The formation energy is to be calculated, candidate by candidate, for 14 crystals that contain zirconium until one matches -2.8204 eV/atom within 0.1000 eV/atom. All runs use PBE in VASP.

Each candidate's mean atomic mass, known in advance, is given in the table.

| candidate | structure | mean atomic mass (u) |
|---|---|---|
| Zr4ZnGeC2 | P-6m2 | 66 |
| ZrTiGe2 | P-6m2 | 71 |
| ZrVSi2 | Cmmm | 50 |
| LuZrAu2Pt2 | Cm | 175 |
| BaZr2SnO6 | I-42m | 53 |
| ZrTaNb2Si8 | C222 | 57 |
| Sc5Zr3Si8 | C2 | 45 |
| YZr3 | Cu3Au type | 91 |
| ScZrMn12P7 | Pm | 48 |
| Zr3TiNb2N6 | Pm | 49 |
| ZrNbO4 | P4/nbm | 41 |
| ZrHfMo2Si4 | Pmm2 | 72 |
| ZrHfTi2O8 | Cm | 41 |
| ZrFe2PbO6 | R3 | 51 |

For crystals that contain zirconium, a higher formation energy has mostly been found together with a higher mean atomic mass, and the selection relies on this.

Starting with ZrHfTi2O8, we obtain a formation energy of -3.2662 eV/atom. The result falls short of the target. We turn to BaZr2SnO6, whose mean atomic mass is higher at 53 u, and obtain -2.8397 eV/atom. This is the crystal sought, and the search ends after two runs.